# Adjusting the in-plane stress of InSb (wurtzite) by varying the biaxial strain in the (0001) plane

In this example we ask at which biaxial strain in the (0001) plane the in-plane stress of InSb (wurtzite) reaches -2.0 GPa, within 0.2 GPa. We answer the question with calculations using LDA in VASP 6.6.1. The calculations can be carried out only at the following settings: -2, -1, +1 and +2 %.

Our starting point is -1 %, which gives -1.0 GPa. Our result is too high, and we use what is known to decide the next step. As more stretching needs more tensile stress, the appropriate setting is -2 %. With it we obtain -2.1 GPa. With this result the target is met within the tolerance. In total the search required two runs. Interpolation between the runs places the exact value of -2.0 GPa at about -1.91 %.